The biaxial strain in the (110) plane is varied until the strain normal to the plane of Si (diamond) comes to -1.1 %, within 0.1 %. The runs use PBEsol in VASP. The search is limited to the settings -3, -1.5, +1.5 and +3 %, since runs are possible there and nowhere else.

The first setting is +1.5 %, and it gives -0.7 %. The current result is too high, and a crystal that is stretched in a plane usually gets thinner across it. The search therefore continues with +3 %, which gives -1.4 %. The target of -1.1 % falls between two neighbouring settings, +1.5 % and +3 %. Neither result is close enough. The closer of the two is +3 %, which gives -1.4 %. Drawing a straight line between the results, the target corresponds to about +2.4 %.